# Finding a target energy above the bulk among sheets that contain cadmium

This search goes through 9 sheets that contain cadmium to find one with an energy above the bulk of 0.249 J/m² within 0.010 J/m². Candidates are calculated one by one using PET-MAD-S 1.6+D3(BJ) in UPET 0.3.1. The table below lists the mean nearest-neighbour distance of each candidate, taken from earlier calculations.

| candidate | form | mean nearest-neighbour distance (Å) |
|---|---|---|
| CdPb3O4 | 2 layers | 2.28 |
| AlInCdS4 | single layer | 2.37 |
| CdBiClO2 | single layer | 2.20 |
| CaCdI4 | single layer | 3.03 |
| CdCl2 | 5 layers | 2.64 |
| CdMoTeO6 | 2 layers | 1.86 |
| CdBr2 | 3 layers | 2.78 |
| CdI2 | 4 layers | 2.99 |
| CdHgPCl | 2 layers | 2.53 |

For sheets that contain cadmium, earlier results suggest that the mean nearest-neighbour distance and the energy above the bulk move in opposite directions: a larger mean nearest-neighbour distance mostly means a lower energy above the bulk. The choice of candidate follows this rule.

The first candidate is CdI2, and its energy above the bulk comes out as 0.234 J/m². That is too low, so we move to a crystal with a smaller mean nearest-neighbour distance: CdBr2, at 2.78 Å. It gives 0.248 J/m². That matches the target within the tolerance, and the search ends with this crystal.